Pressure needed to reach a target basal-plane product of resistivity and mean free path in TiTe2 (CdI2 type)

For TiTe2 (CdI2 type), the question is which pressure gives a basal-plane product of resistivity and mean free path of 15.2 ×10⁻¹⁶ Ω m², within 0.1 ×10⁻¹⁶ Ω m². Calculations with PBE+D3(BJ), run in VASP, are used to answer it. The data set covers the settings 0, 1, 2 and 4 GPa and no others.

The search starts at 0 GPa, and the value there is 15.9 ×10⁻¹⁶ Ω m². The search began at one boundary of the settings, where the value proved too high. Moving to the only side left, it tries 1 GPa and finds 15.2 ×10⁻¹⁶ Ω m². The value is within the tolerance, which completes the search after two runs.